For TaS2 (single layer), the biaxial strain in its plane that gives a film height of 3.02 Å within 0.01 Å is determined with PET-OMat-S, using UPET 0.3.1. Calculations can be carried out at 0, +0.75, +1.5 and +3 % and at no other settings.

The initial calculation is performed at 0 % and yields 3.06 Å. +1.5 % was chosen next and gave 3.01 Å. It was selected because the first run, made at an extreme setting, gave a value that was too high, which leaves only the settings on one side. This is within the tolerance, and the search ends after two runs. Interpolation between the runs places exactly 3.02 Å at about +1.200 %.